# Search among single layers for a target effective electron mass

Among 8 single layers, one with an effective electron mass of 0.11 mₑ, within 0.01 mₑ, was sought. Each candidate was calculated in turn with r2SCAN+D3(BJ) in VASP. The structures used here had first been relaxed with PBE+D3(BJ).

For each candidate, the minimum direct gap from earlier calculations is given here.

```
candidate	minimum direct gap (eV)
PbO	2.848
Bi2Sb4Te3Se6	1.312
AlGaIn2Te2Se2	1.601
SnS2	2.161
As2Te3	1.009
InTe	2.140
BiTeCl	2.221
Bi2Se3	1.570
```

Earlier results for single layers showed that those with a larger minimum direct gap mostly had a larger effective electron mass. This guided the choice of candidates. PbO was taken as the first candidate. Its effective electron mass was 0.33 mₑ. The result was above the target, and the next candidate was chosen with a smaller minimum direct gap. This was AlGaIn2Te2Se2 (1.601 eV), which gave 0.22 mₑ. Being too high, this pointed to a crystal with a smaller minimum direct gap. The choice was Bi2Sb4Te3Se6, with 1.312 eV, and it gave 0.12 mₑ. This crystal satisfied the target within the tolerance, and no further candidates were checked.